## The biaxial strain in the (100) plane that gives SnSiO4 (Cmmm) a chosen minimum direct gap

The aim is to find the biaxial strain in the (100) plane at which the minimum direct gap of SnSiO4 (Cmmm) reaches 3.67 eV, within 0.03 eV. Calculations with HSE06@PBE in GPAW answer this. The atomic positions and cell shapes were taken from a prior PBE relaxation. Runs were possible only at the settings -1.6, -0.8, 0, +0.8 and +1.6 %.

The first run, at +0.8 %, gives 3.52 eV.

The target is higher than this. A second point at 0 % is taken to find the direction. It returns 3.66 eV.

The tolerance is met, and the search stops after two runs.